Take GeO2 (P3_121). We change its share of Ge replaced by Ti until the mean nearest-neighbour distance is 1.771 Å, within 0.003 Å. The calculations are PBEsol, done in Quantum ESPRESSO. The catch is that runs exist for 0, 33.3, 66.7 and 100 % and for nothing in between.

The search begins at 33.3 %, which gives 1.755 Å. Too low. With only one point, the direction is unclear. A second run at 100 % gives 1.807 Å. Use the last two points for a linear estimate. That gives about 54 %. The available setting nearest to it is 66.7 %, with 1.772 Å. That result falls inside the tolerance. The search ends here, with three runs in total.